**Finding the biaxial strain in the (010) plane that gives WMo3 (C2/m) a set mean nearest-neighbour distance**

The biaxial strain in the (010) plane is sought at which the mean nearest-neighbour distance of WMo3 (C2/m) comes to 2.699 Å (tolerance 0.002 Å). Method: EAM in LAMMPS 22 Jul 2025. The calculations can be run at -1.5, -1, -0.5 and 0 % and at no other setting.

At 0 %: 2.728 Å.

Stretching a crystal usually moves its atoms apart. With the value too high, the search moves to −1 %, which gives 2.700 Å.

This matches 2.699 Å within the tolerance. The search ends after two runs.